# Setting biaxial strain in the (110) plane to obtain a target density for Si3Sn (P-4m2)

For Si3Sn (P-4m2), the biaxial strain in the (110) plane was sought at which the density equalled 3.42 g/cm³ to within 0.01 g/cm³. The runs used PBE in CP2K. Runs were possible only at the following settings: -1, 0, +1 and +2 %.

The search began at 0 %, which gave 3.51 g/cm³. At this point the result was too high. It is known that stretching a crystal usually lowers its density. The search therefore moved to +2 %, which gave 3.42 g/cm³. With the result within the tolerance around the target of 3.42 g/cm³, the search was complete after two runs.